I ran PBEsol in GPAW 26.7.0 to find the pressure at which CoNiPt2Si4 (Pm) reaches a lattice parameter a of 5.2310 Å. The tolerance was 0.0020 Å. The runs are limited to 0, 1.5, 3 and 6 GPa.

I started at 1.5 GPa. That gives 5.2646 Å. The current value is too high. The relevant fact here is that pressure usually shortens the lattice parameters. Following it, the next setting is 3 GPa. That run gives 5.2536 Å. From the last two runs, a linear estimate gives about 6.1 GPa. The closest available choice is 6 GPa. The result there is 5.2324 Å. This is close enough to 5.2310 Å. The search ends after three runs.